We want to find, among 13 elemental crystals, one with an elastic constant C33 of 299 GPa (within 20 GPa). Each candidate is calculated in turn using r2SCAN in GPAW. The table below lists the mean nearest-neighbour distance of each candidate, as known from earlier calculations.

```
candidate  structure  mean nearest-neighbour distance (Å)
Te            P3_121                                2.822
Al               hcp                                2.812
Te            P3_221                                2.825
Ta            P6/mmm                                2.716
Ti            P6/mmm                                2.698
Pb               hcp                                3.475
C             I4/mmm                                1.517
Si            I4/mmm                                2.346
Zr            P6/mmm                                2.989
Al          P6_3/mmc                                2.822
Si          P6_3/mmc                                2.355
In            I4/mmm                                3.301
Cu               hcp                                2.539
```

In elemental crystals, the mean nearest-neighbour distance and elastic constant C33 have tended to move in opposite directions in earlier results: a larger mean nearest-neighbour distance mostly means a lower elastic constant C33. That guides the search.

The first candidate is C, with an elastic constant C33 of 1258 GPa.

That is too high, so the next candidate should have a larger mean nearest-neighbour distance: Zr, with 2.989 Å. It gives 210 GPa.

Fitting a straight line to the last two results suggests a mean nearest-neighbour distance of about 2.864 Å. Among the remaining candidates, Te (P3_221) (2.825 Å) is nearest, and it gives 61 GPa.

For Te (P3_221) the result moved away from the target, which shows that the mean nearest-neighbour distance alone is not a reliable guide. Since the result is too low, I moved to a crystal with a smaller mean nearest-neighbour distance, namely Cu (2.539 Å), which gives 286 GPa.

That is within tolerance, so this crystal is the answer to the search.